Selecting among films that contain arsenic by ionisation energy

Among 8 films that contain arsenic, we seek one with an ionisation energy of 5.27 eV, allowing a deviation of 0.01 eV. Each candidate is calculated separately with PBE+D3(BJ), using PySCF 2.15.1. Structural relaxation was done in a separate, earlier step with PBEsol, and the values here were computed on the resulting structures.

The table below shows the band gap of every candidate, as known from earlier calculations.

| candidate | crystal structure | film | band gap (eV) |
|---|---|---|---|
| Al2B3As5(11-20) | R3m | 7.2 Å | 0.643 |
| Al2AsP(010) | Pmc2_1 | 20.4 Å | 1.420 |
| In2AsP(110) | – | 9 Å, P at the surface | 0.940 |
| In2SbAs(110) | – | 9 Å, Sb at the surface | 0.653 |
| In2AsN(110) | – | 9 Å, N at the surface | 0.164 |
| InAs(110) | – | 9 Å, As at the surface | 0.887 |
| In3SbAsP(11-20) | P3m1 | 4.4 Å | 1.482 |
| AsP(11-20) | R3m | 5.4 Å | 0.337 |

In earlier results for films that contain arsenic, a higher ionisation energy mostly appears together with a larger band gap, and the search used this relation to decide which candidates to calculate.

For Al2B3As5(11-20), the first crystal tried, the result is 4.96 eV. The result is too low. A crystal with a larger band gap is chosen next, namely Al2AsP(010), with 1.420 eV, and the calculation gives 5.27 eV. This crystal is therefore the one the search was looking for, found after two runs.